# Finding a crystal with a given ionisation energy among films that contain aluminium

The aim was to find, among 13 films that contain aluminium, a crystal with an ionisation energy of 6.8 eV within 0.1 eV. Calculations used PBE in SIESTA 5.4.2, one candidate after another. All structures were first relaxed with PBEsol. We list below the band gap of each candidate. The values come from earlier calculations.

```json
[
  {"candidate": "Sc4AlN5(110)", "crystal structure": "I4/mmm", "film": "8.8 Å", "band gap (eV)": 0.38},
  {"candidate": "AlIn2Cu3O6(010)", "crystal structure": "C2/m", "film": "14.2 Å", "band gap (eV)": 0.41},
  {"candidate": "GaAlAs2(11-20)", "crystal structure": "–", "film": "8 Å, As at the surface", "band gap (eV)": 1.12},
  {"candidate": "Al2Ga3As2P3(100)", "crystal structure": "Imm2", "film": "7.8 Å", "band gap (eV)": 1.14},
  {"candidate": "AlInCdO4(11-20)", "crystal structure": "R3m", "film": "6.6 Å", "band gap (eV)": 1.38},
  {"candidate": "AlGa2As2N(100)", "crystal structure": "Imm2", "film": "3.7 Å", "band gap (eV)": 0.45},
  {"candidate": "LaAlH6(11-20)", "crystal structure": "R-3m", "film": "16.1 Å", "band gap (eV)": 2.19},
  {"candidate": "AlGaO3(100)", "crystal structure": "C2/m", "film": "17.5 Å", "band gap (eV)": 3.17},
  {"candidate": "Sc2AlGaN4(11-20)", "crystal structure": "P3m1", "film": "5.0 Å", "band gap (eV)": 1.77},
  {"candidate": "AlCuTe2(11-20)", "crystal structure": "P3m1", "film": "4.2 Å", "band gap (eV)": 1.88},
  {"candidate": "Li2AlCuAs2(11-20)", "crystal structure": "R3m", "film": "8.3 Å", "band gap (eV)": 0.54},
  {"candidate": "CaAl2Si2(11-20)", "crystal structure": "P-3m1", "film": "4.1 Å", "band gap (eV)": 0.71},
  {"candidate": "AlAuO2(11-20)", "crystal structure": "R-3m", "film": "7.2 Å", "band gap (eV)": 0.73}
]
```

Among films that contain aluminium, a larger band gap mostly goes with a higher ionisation energy, according to earlier results. This trend guided the search. AlAuO2(11-20) was calculated first. It gives 4.5 eV. The result falls short of the target. AlGaO3(100), with its larger band gap of 3.17 eV, gives 6.8 eV. The result is within the tolerance, so the search ends with this crystal after two runs.